A crystal with a target formation energy among crystals of four elements

Here 9 crystals of four elements are screened for a formation energy of −0.62 eV/atom, within 0.10 eV/atom. The formation energy of each candidate is computed separately with LDA in SIESTA. For all candidates, the mean atomic mass is known in advance. It is listed in the following table.

```
candidate           mean atomic mass (u)
Ba2TiNbO6 (P4/mmm)                    51
BaNi2AsP (I4mm)                       72
Li4Co3NiO8 (R-3m)                     24
Pd2Pt2Si3Ge (Pm)                      95
MgZnGeSb2 (P-6m2)                     81
Mg2CdWO6 (Imm2)                       44
Rb2TaNbO6 (Fm-3m)                     54
NaLi5Br2Cl4 (C2/m)                    30
ZrSn3Te3Se5 (P3m1)                   102
```

Among crystals of four elements, a higher mean atomic mass mostly goes with a higher formation energy, as earlier results show. The search uses this to choose the next candidate.

The first calculation is for Ba2TiNbO6. It yields a formation energy of −3.56 eV/atom. A result that is too low calls for a higher mean atomic mass. The candidate ZrSn3Te3Se5 has 102 u. It yields −0.50 eV/atom. A straight line through the last two points indicates a mean atomic mass of about 100 u, and Pd2Pt2Si3Ge, whose mean atomic mass of 95 u is the nearest among the rest, returns −0.63 eV/atom. The target is reached with Pd2Pt2Si3Ge, which gives −0.63 eV/atom, after three runs.